The aim is to find the pressure that brings the density of K2GeSnCl6 (P4/mmm) to 3.11 g/cm³ with a tolerance of 0.03 g/cm³. Calculations are carried out at the PBEsol level in VASP. The search is restricted to the discrete settings 0, 2, 4, 6 and 8 GPa.

An initial run at 0 GPa yields 2.64 g/cm³.

The present value is too low. Because pressure raises the density, the appropriate next setting is 2 GPa, and this yields 2.82 g/cm³.

A straight line through the last two runs reaches the target at approximately 5.2 GPa. The nearest available setting, 6 GPa, gives 3.10 g/cm³.

The result agrees with 3.11 g/cm³ to within the tolerance, so the search ends here, after three runs in total.